### Finding the thickness of a film with (001) faces that gives SiO2 (P4_12_12) a chosen mean nearest-neighbour distance

We want the thickness of a film with (001) faces at which SiO2 (P4_12_12) has a mean nearest-neighbour distance of 1.5883 Å, within 0.0008 Å. To find it, runs are made with PBE in Quantum ESPRESSO 7.5. A run may be requested at 7.1, 8.9, 10.7 and 12.4 Å, but not at any other setting.

At 8.9 Å, the starting point, the result is 1.5959 Å. The value is too high. A single run cannot tell us in which direction to move, so we try 12.4 Å next, which gives 1.6041 Å.

The last step went the wrong way, so the next run is at 7.1 Å, on the other side. It gives 1.5885 Å. Since this is close enough to 1.5883 Å, the search ends at this point.